Among 16 crystals that contain bismuth, the aim is a volume per atom of 12.1 Å³ within 0.8 Å³. Candidates are calculated one after another with MACE-MPA-0 in MACE. Already available for all candidates is the mean atomic mass, listed here.

\begin{tabular}{lrr}
\hline
candidate & structure & mean atomic mass (u) \\
\hline
NaBiSO & I4\_1md & 70.0 \\
Li7BiO6 & R3 & 25.3 \\
NbPb2BiO6 & Pmm2 & 81.2 \\
Y2Pt2BiSb & R3m & 149.8 \\
CaLaBi2O6 & Fm-3m & 69.3 \\
Na3Bi & P6\_3/mmc & 69.5 \\
Ta4Fe4BiSb3 & P-43m & 126.8 \\
HfNiBi2O6 & R3 & 75.1 \\
KLi6BiO6 & R-3m & 27.6 \\
PtBi & NiAs type & 202.0 \\
BaNaZrBiO6 & F-43m & 55.7 \\
RhBiSO2 & P4mm & 75.2 \\
TaPb2BiO6 & P4/mmm & 90.0 \\
NbBiO4 & P-4m2 & 61.0 \\
SnBiO4 & I-4m2 & 65.3 \\
Ge2BiSbTe2Se3 & Cm & 107.6 \\
\hline
\end{tabular}

Among crystals that contain bismuth, a higher mean atomic mass has mostly gone with a larger volume per atom in earlier results, and the search uses this as a guide.

For HfNiBi2O6, the first candidate, the result is 13.6 Å³. With the value above the target, SnBiO4 is tried next for its lower mean atomic mass of 65.3 u. The result is 16.0 Å³. The result for SnBiO4 moved away from the target, against the rule of thumb, so the mean atomic mass is not all that counts. The search continues. For KLi6BiO6, chosen for its lower mean atomic mass of 27.6 u after a result that was too high, the calculation gives 11.3 Å³. The target of 12.1 Å³ is met within the tolerance by this crystal, and no further candidates are needed.